# On the biaxial strain in the (001) plane required for a prescribed band gap of AlGaInP3 (Imm2)

We determine the biaxial strain in the (001) plane at which the band gap of AlGaInP3 (Imm2) reaches 1.425 eV to within 0.008 eV, using PBE calculations performed with VASP. Runs could be performed exclusively at -2, -1, 0, +1 and +2 %, and no intermediate settings were considered.

We begin at +1 %, which gives 1.309 eV. The first value is below the target, and a single point cannot show the trend. A run at −1 % therefore follows, giving 1.403 eV.

Moving further in the same direction, a run at −2 % is performed, giving 1.442 eV. Results for the neighbouring settings −2 % and −1 % lie on either side of the target of 1.425 eV, and neither is within the tolerance. The best available setting is thus −2 %, which gives 1.442 eV. Interpolating linearly between the two results yields an estimate of about −1.6 %.

For reference, the complete sequence of runs is given in the following table.

| strain (%) | band gap (eV) |
|---|---|
| 1 | 1.309 |
| −1 | 1.403 |
| −2 | 1.442 |